Question: which of 12 crystals that contain strontium has a formation energy of −2.85 eV/atom, within 0.10 eV/atom? The formation energy is calculated for one candidate at a time, with PBEsol in VASP. The table below gives the volume per atom of the candidates as found in earlier calculations.

| candidate | structure | volume per atom (Å³) |
|---|---|---|
| BaSrNb2O6 | Fm-3m | 13.24 |
| SrSnO3 | cubic perovskite | 13.42 |
| SrHfAl2O6 | P4/mmm | 9.92 |
| BaSrScTaO6 | F-43m | 13.54 |
| Sr2TaRuO6 | P4/mmm | 12.58 |
| Sr2YFeO6 | Fm-3m | 12.81 |
| SrV2As2 | P-3m1 | 20.28 |
| SrO | P6_3/mmc | 19.99 |
| SrCaZrVO6 | F-43m | 12.35 |
| Sr2NbGaO6 | P4/mmm | 12.39 |
| Sr2TaAlO6 | R-3 | 11.76 |
| SrMg2Bi2 | P-3m1 | 31.35 |

Among crystals that contain strontium, a larger volume per atom mostly goes with a higher formation energy, according to earlier results. The choice follows this.

Starting with BaSrNb2O6, the formation energy comes out at −2.99 eV/atom.

To bring the value up, BaSrScTaO6 is chosen (volume per atom 13.54 Å³, larger). Result: −3.29 eV/atom.

For BaSrScTaO6 the value went the wrong way. The volume per atom alone does not decide the outcome. To bring the value up, SrO is chosen (volume per atom 19.99 Å³, larger). Result: −2.76 eV/atom.

Match found. The search ends with this crystal.